**Finding the strain along [001] under uniaxial stress that gives SiGeO4 (C2) the wanted minimum direct gap**

The goal is a minimum direct gap of 6.328 eV for SiGeO4 (C2), within 0.003 eV. We vary the strain along [001] under uniaxial stress and calculate each setting with HSE06@PBE in GPAW. All structures come from a prior relaxation with r2SCAN. We pick the answer from 0, +1.5, +3 and +4.5 %, because those are the only settings we can run.

Starting at +3 %, we obtain 6.369 eV.

Since the value is too high and one point gives no direction, we add a run at 0 %, which yields 6.328 eV.

This meets the target of 6.328 eV within the tolerance, which ends the search after two runs.